Searching crystals that contain zirconium for a wanted formation energy

Among 11 crystals that contain zirconium, we look for a formation energy of -3.081 eV/atom. A deviation of up to 0.100 eV/atom is accepted. Candidates are calculated one by one with PBE, using SIESTA 5.4.2.

From earlier calculations, the mean nearest-neighbour distance of each candidate is known:

```
candidate     structure  mean nearest-neighbour distance (Å)
ZrW3N4             P3m1                               1.9976
ZrC           rock salt                               2.3567
Zr5CN4             C2/m                               2.2915
ZrNbF6            Fm-3m                               2.0813
Zr2V3Zn            R-3m                               2.7152
Zr3Cu4Ge2         P-62m                               2.5668
BaZrHfPbO6         Pmm2                               2.2066
Mg2ZrHfO6        P4/mmm                               2.2128
ZrHfTi4V2Si8       Cmmm                               2.5955
Zr3N               R-3c                               2.2732
Y2ZrO5             C2/c                               2.1332
```

Earlier results for crystals that contain zirconium give a useful rule. A larger mean nearest-neighbour distance mostly comes with a higher formation energy. So the mean nearest-neighbour distance guides the choice.

1. The first candidate is Zr2V3Zn. Its formation energy comes out at -0.044 eV/atom.
2. Above the target. Next candidate: BaZrHfPbO6, with a smaller mean nearest-neighbour distance of 2.2066 Å. Result: -3.073 eV/atom.

So this is the crystal we were looking for.